Out of 11 crystals that contain germanium, we look for a crystal whose mean nearest-neighbour distance comes to 1.80 Å, allowing 0.03 Å. Its mean nearest-neighbour distance is computed candidate by candidate with r2SCAN-L in VASP.

We already have the mean atomic mass for all candidates, and it is listed below.

| candidate | structure | mean atomic mass (u) |
|---|---|---|
| GeS2 | P4_12_12 | 46 |
| Mo2SiGe | Cmmm | 73 |
| NbGe | P2_13 | 83 |
| Zr2SiGeO8 | I-4m2 | 34 |
| MgGeAs2 | I-42d | 62 |
| Si3GeO8 | Cmmm | 24 |
| GeO2 | P3_121 | 35 |
| GeN2 | Pa-3 | 34 |
| CdCuAgGeTe4 | I-4 | 108 |
| Ni2Pd2SiGe | P4mm | 72 |
| PtGe2 | Pnnm | 113 |

Earlier results for crystals that contain germanium show that those with a higher mean atomic mass mostly have a larger mean nearest-neighbour distance as well. This trend guides the choice of which candidate to try next.

The first candidate is GeS2, and its mean nearest-neighbour distance comes out as 2.22 Å. Being above the target, the result points toward a lower mean atomic mass, so we calculate Si3GeO8 (24 u) and find 1.78 Å. Because this result meets the target of 1.80 Å within the tolerance, this crystal is the one the search was after.